Which of 14 crystals that contain bismuth has a band gap of 1.9 eV, within 0.1 eV? The band gap is calculated with r2SCAN+rVV10 in VASP, one candidate at a time. The geometries used here were relaxed in advance with r2SCAN. For every candidate, the mean atomic mass is already known:

| candidate | structure | mean atomic mass (u) |
|---|---|---|
| Ba2TaBiO6 | R-3 | 76.06 |
| InAgBi | Imm2 | 143.89 |
| NaTi2BiO6 | R3 | 42.37 |
| Ca4AlBi | P4mm | 66.05 |
| TaPb2BiO6 | R-3 | 90.03 |
| Zr2BiAs3S12 | Pm | 55.61 |
| GaPt6Bi | P4/mmm | 181.15 |
| Bi5Sb3S12 | Pm | 89.74 |
| Cs2NaBiCl6 | Fm-3m | 71.05 |
| Na5Sr2Bi3 | I4/mmm | 91.71 |
| CsZnBi | P4/nmm | 135.76 |
| CuAu2Bi | Heusler | 166.62 |
| SrLaBi | Imm2 | 145.17 |
| SrPd2BiP | I4mm | 108.08 |

The choice of candidates draws on a trend seen in crystals that contain bismuth. There, a higher mean atomic mass mostly goes with a smaller band gap.

First up is Cs2NaBiCl6, with a result of 4.2 eV. That is too high, so the next candidate should have a higher mean atomic mass. The choice is CsZnBi, whose mean atomic mass is 135.76 u. It gives 0.0 eV. A straight line through the last two results puts the target at a mean atomic mass of about 106.49 u. Of the candidates left, SrPd2BiP comes nearest, at 108.08 u. It gives 0.0 eV. The result falls short. We turn to a crystal with a lower mean atomic mass: Ba2TaBiO6, at 76.06 u. Its result is 2.9 eV. The last two results define a straight line. It reaches the target at a mean atomic mass of roughly 87.10 u. Bi5Sb3S12, at 89.74 u, is the nearest candidate left, and it gives 1.5 eV. The search ends here without a match. Judging by the results so far and the rule that guided the search, the wanted crystal should have a mean atomic mass between 76.06 u and 89.74 u. None of the untried candidates falls in that range. The closest result came from Bi5Sb3S12, with 1.5 eV.